This search asks at which strain along [001] under uniaxial stress Hg2MoO4 (C2/c) reaches a volume per atom of 16.186 Å³, within 0.005 Å³. VASP 6.6.1 with r2SCAN+rVV10 supplies the values. Only the settings 0, +0.8, +1.6 and +2.4 % are available for a run, and the search stays within them.

Starting at +0.8 %, we find 16.121 Å³. So far the value is too low. We know that stretching a crystal usually gives it more volume. This points to +2.4 % as the next setting, and it yields 16.188 Å³. The result falls within the tolerance, which completes the search.